This search concerns GaHO2 (Pmn2_1) and its band gap. The target is 4.04 eV, with a tolerance of 0.03 eV. The setting to vary is the biaxial strain in the (001) plane, and the runs use r2SCAN in VASP. The only settings that can be computed are -1, 0, +1 and +2 %.

The first setting tried is −1 %. The calculation gives 4.25 eV.

With the starting setting at the edge of what is available and its result above the target, the search can only proceed in one direction. It moves to 0 %, where the calculation returns 4.05 eV.

The result falls inside the tolerance. The search is complete.